Finding a crystal with the wanted volume per atom among crystals of two elements

Which of these 10 crystals of two elements reaches a volume per atom of 19.6 Å³, within 0.5 Å³? We find out by running PBE+MBD in VASP on one candidate after another. Each candidate's mean atomic mass is known in advance, and the table lists it.

<table>
<tr><th>candidate</th><th>mean atomic mass (u)</th></tr>
<tr><td>BeTe (zinc blende)</td><td>68.31</td></tr>
<tr><td>HgSe (zinc blende)</td><td>139.78</td></tr>
<tr><td>PtS2 (CdI2 type)</td><td>86.40</td></tr>
<tr><td>WCl6 (R-3)</td><td>56.65</td></tr>
<tr><td>AlCl (rock salt)</td><td>31.22</td></tr>
<tr><td>Mg3Sb2 (P-3m1)</td><td>63.29</td></tr>
<tr><td>BN (zinc blende)</td><td>12.41</td></tr>
<tr><td>HgTe (zinc blende)</td><td>164.09</td></tr>
<tr><td>ZnS (wurtzite)</td><td>48.72</td></tr>
<tr><td>HgS (zinc blende)</td><td>116.33</td></tr>
</table>

We can use a trend from earlier results. For crystals of two elements, the volume per atom is mostly larger where the mean atomic mass is higher. The first candidate is WCl6, and its volume per atom comes out as 27.1 Å³. The value is too high. Going to a lower mean atomic mass, the next candidate is BN at 12.41 u, giving 5.8 Å³. Drawing a straight line through the two latest results, we expect the target near a mean atomic mass of 41.07 u. We take ZnS (48.72 u) and get 19.7 Å³. Close enough to 19.6 Å³. This crystal is the one we were after.